At what strain along [0001] under uniaxial stress does the volume per atom of MgCd2Ag4Sn (R-3m) reach 19.90 Å³, within 0.01 Å³? Calculations with PBE in VASP 6.6.1 answer the question. Runs were possible at a fixed set of values, namely -1.5, -1, -0.5 and 0 %.

A first run at 0 % returns 19.99 Å³. So far the value is too high. Physics tells us that stretching a crystal usually gives it more volume. That points the search toward −1 %. The run there gives 19.90 Å³. That is within the tolerance, so the search ends here.